## Locating the wanted longitudinal speed of sound among crystals of space group P3m1

Which of 8 crystals of space group P3m1 has a longitudinal speed of sound of 5.743 km/s, within 0.100 km/s? Candidates are calculated one at a time with MACE-MPA-0+D3(BJ) in MACE.

Earlier calculations give the mean nearest-neighbour distance of each candidate:

| candidate | mean nearest-neighbour distance (Å) |
|---|---|
| Mg3Zn2CdO6 | 1.9898 |
| MgZnCdSe3 | 2.5284 |
| Mg2ZnTe2S | 2.5877 |
| Al5InP6 | 2.3738 |
| La5YO9 | 2.3916 |
| Zn5CdSe2S4 | 2.3595 |
| Al3AsP2 | 2.3691 |
| InAlN2 | 1.9480 |

Within crystals of space group P3m1, candidates with a larger mean nearest-neighbour distance have mostly shown a lower longitudinal speed of sound in earlier results, which directs the selection. MgZnCdSe3 comes first and gives 3.934 km/s. Too low. A candidate with a smaller mean nearest-neighbour distance is next, Al3AsP2 (2.3691 Å), which gives 7.256 km/s. The linear estimate from the last two results is a mean nearest-neighbour distance of about 2.4417 Å. The closest candidate left is La5YO9, at 2.3916 Å, which gives 4.962 km/s. The result lies below the target, so the search moves to a smaller mean nearest-neighbour distance. Al5InP6, at 2.3738 Å, gives 7.064 km/s. The search ended without a match. Based on the results so far and the search rule, the wanted crystal should have a mean nearest-neighbour distance between 2.3738 Å and 2.3916 Å, but no untried candidate falls in that range. The closest result was that of La5YO9, at 4.962 km/s.